The question is at which biaxial strain in the (001) plane the density of SrO (rock salt) reaches 5.05 g/cm³, within 0.01 g/cm³. Calculations with rigid-ion Morse in LAMMPS 22 Jul 2025 answer it. The permitted settings are 0, +0.75, +1.5 and +2.25 %. Runs at other settings are not possible.

Starting at +2.25 % gives a value of 4.87 g/cm³. It is known that stretching a crystal usually lowers its density. The value reached so far is too low. The next run therefore uses +1.5 %. Its result is 4.93 g/cm³. A straight line through the last two runs reaches the target at about 0.00 %. The nearest available setting is 0 %. It gives 5.05 g/cm³. The tolerance is met. The search is complete after three runs.